Which biaxial strain in the (111) plane gives Sr7CaTi8O24 (Pm-3m) a volume per atom of 12.00 Å³, to within 0.02 Å³? PBE runs in VASP settle this. Runs are possible only at the following settings: -1, -0.5, 0, +0.5 and +1 %.

A first run at 0 % yields 12.18 Å³.

-1 % is chosen next, because the value is too high and stretching a crystal usually gives it more volume. It gives 12.01 Å³. That is within the tolerance. The search stops here, after two runs.